We searched 13 crystals of space group Pm-3m that contain carbon for one with an elastic constant C11 of 372.12 GPa, within 20.00 GPa, calculating the elastic constant C11 of each candidate in turn with PBE in VASP.

The table below gives the formation energy for each candidate, taken from calculations made earlier.

```
candidate  formation energy (eV/atom)
HfTa3C4                       -0.7529
Co3PbC                         0.2378
Fe4C                           0.0979
TaMo3C4                       -0.0819
Hf4CN3                        -1.6139
Nb4C3N                        -0.7279
Hf4C3N                        -1.2565
Mn3GaC                        -0.1619
Ti4CN3                        -1.5525
MgNi3C                        -0.1657
HgPd3C                         0.1265
V4CN3                         -0.8753
GaCd3C                         0.7379
```

We used a trend seen in earlier results for crystals of space group Pm-3m that contain carbon: a higher formation energy mostly went with a lower elastic constant C11.

We started with HfTa3C4, which gave 690.60 GPa. That was too high, so a crystal with a higher formation energy came next: Co3PbC, whose formation energy was 0.2378 eV/atom. It gave 301.56 GPa. A straight line through the last two results put the target at a formation energy of about 0.0581 eV/atom. Of the candidates left, Fe4C came nearest, at 0.0979 eV/atom, and it gave 348.55 GPa. Since the value was too low, the next candidate had a lower formation energy. This was TaMo3C4, with a formation energy of -0.0819 eV/atom, and it gave 663.04 GPa. No crystal was found. The guiding rule, together with the values obtained so far, narrowed the expected formation energy to the range from -0.0819 eV/atom to 0.0979 eV/atom, yet no candidate left untried lay within it. The nearest value came from Fe4C, which gave 348.55 GPa.